Goal: a band gap of 5.11 eV, within 0.20 eV, among 11 crystals that contain nitrogen. Candidates are calculated singly with HSE06 in VASP. The structures used here come from an earlier relaxation with PBEsol.

The following table gives the known mean atomic mass for every candidate.

\begin{tabular}{lrr}
\hline
candidate & structure & mean atomic mass (u) \\
\hline
Al3GaB2N6 & P1 & 21 \\
ScGa3In2N6 & P31m & 47 \\
HfTi3N4 & Pm-3m & 47 \\
Si5GeN8 & I-4 & 23 \\
Ga3SbN2 & I-4m2 & 60 \\
VZn4N4 & P-43m & 41 \\
Al3Ga3In2N8 & Pm & 39 \\
ScAl4InN6 & Cm & 29 \\
Ga3InN4 & P3m1 & 48 \\
GeSn2N4 & P2\_1/m & 52 \\
In3P2N & I-4m2 & 70 \\
\hline
\end{tabular}

Guide for the search: in earlier results for crystals that contain nitrogen, a higher mean atomic mass mostly came with a smaller band gap. For the first candidate, In3P2N, the result is 0.34 eV. The result is too low. With a lower mean atomic mass of 39 u, Al3Ga3In2N8 is next and gives 2.30 eV. Too low, so we move to a lower mean atomic mass. For Al3GaB2N6, with 21 u, the result is 5.93 eV. The linear estimate from the last two results places the target near a mean atomic mass of 25 u. The closest candidate left is Si5GeN8 (23 u), which yields 5.21 eV. That meets the tolerance. The search ends here after four runs.